**Finding the pressure that gives NaLiNb2O6 (R3) a desired volume per atom**

Here the question is at which pressure the volume per atom of NaLiNb2O6 (R3) comes to 11.459 Å³ (within 0.030 Å³). Calculations with MACE-MPA-0 in MACE provide the answer. Runs are available at 0, 1.5, 3, 4.5 and 6 GPa and at no other settings.

Beginning at 0 GPa, we find 11.991 Å³.
The value so far is too high. Since pressure lowers the volume per atom, the next run moved to 3 GPa, which gave 11.625 Å³.
From a straight line through the last pair of results, the target should be reached near 4.4 GPa. The nearest setting available to us is 4.5 GPa, and it yields 11.470 Å³.
That result lies within the tolerance, and no further runs were needed. The search took three runs in total.